# Selection from films that contain aluminium by band gap

Among 12 films that contain aluminium, one with a band gap of 4.4 eV, within 0.1 eV, was to be found. Candidates were calculated one at a time with LDA in Quantum ESPRESSO 7.5.

From earlier calculations, the following values of mean nearest-neighbour distance are available for the candidates:

```
candidate	crystal structure	film	mean nearest-neighbour distance (Å)
AlCo(110)	CsCl type	7.9 Å	2.39
YScAlN3(11-20)	P3m1	7.9 Å	2.05
Al2Cu(100)	I4/mcm	8.9 Å	2.44
AlGaInN3(001)	P2_1	9.8 Å	1.89
AlSb(110)	zinc blende	19.5 Å	2.63
Al2O3(100)	C2/m	17.0 Å	1.78
AlInCu2O4(010)	C2/m	6.0 Å	1.84
AlCo2Pb2(10-10)	P-3m1	3.5 Å	2.43
ScAlN2(110)	–	8 Å, Sc at the surface	2.05
Al4As3P(10-10)	–	14 Å, P at the surface	2.38
GaAl3As4(11-20)	R3m	10.0 Å	2.42
CaZrAl2Pb2(100)	I4mm	6.4 Å	2.93
```

Earlier results for films that contain aluminium show that those with a larger mean nearest-neighbour distance mostly have a smaller band gap, and this was used to guide the choice of candidates.

For AlInCu2O4(010), the first candidate, the band gap came out as 0.5 eV. Too low a result was obtained, and the next candidate, Al2O3(100), was picked for its smaller mean nearest-neighbour distance of 1.78 Å. Its result is 4.5 eV. This crystal is therefore the one that was looked for, and the search was ended there.